The goal is a crystal with a band gap of 1.03 eV, within 0.07 eV. The candidates are 10 crystals that contain cadmium. We compute them one after another with HSE06+D3(BJ)-ATM in the unnamed plane-wave code. All structures had been relaxed with PBE before these calculations. The following table gives the known mean atomic mass for all candidates.

```json
[
  {"candidate": "BaCdBiF", "structure": "P4/nmm", "mean atomic mass (u)": 119.4},
  {"candidate": "Ba2Cd2BiAsF2", "structure": "P2_1/m", "mean atomic mass (u)": 102.7},
  {"candidate": "ZnCd3O4", "structure": "P-43m", "mean atomic mass (u)": 58.3},
  {"candidate": "ZnCdTeSe", "structure": "R3m", "mean atomic mass (u)": 96.1},
  {"candidate": "BaCdAsF", "structure": "P4/nmm", "mean atomic mass (u)": 85.9},
  {"candidate": "MgZn2Cd2S5", "structure": "R3m", "mean atomic mass (u)": 54.0},
  {"candidate": "Zn3CdSe2S2", "structure": "P3m1", "mean atomic mass (u)": 66.3},
  {"candidate": "Ba2Cd2BiAsF2", "structure": "P4mm", "mean atomic mass (u)": 102.7},
  {"candidate": "CdHgTeS", "structure": "R3m", "mean atomic mass (u)": 118.2},
  {"candidate": "ScAl2InCd2O8", "structure": "Pm", "mean atomic mass (u)": 40.5}
]
```

Among crystals that contain cadmium, those with a higher mean atomic mass mostly have a smaller band gap, according to earlier results. The search uses this trend.

ZnCd3O4 is calculated first. The result is 1.21 eV. The result is too high. We therefore pick a crystal with a higher mean atomic mass: Zn3CdSe2S2, at 66.3 u. It gives 1.75 eV. Contrary to the trend, Zn3CdSe2S2 takes us further from the target. This shows that the mean atomic mass does not decide everything. We continue. Since the value is above the target, we try BaCdAsF, with a higher mean atomic mass of 85.9 u. This gives 1.68 eV. This exceeds the target. The next candidate has a higher mean atomic mass. We choose Ba2Cd2BiAsF2 (P2_1/m), with 102.7 u, which yields 1.02 eV. This crystal is therefore the one sought, and the search ends.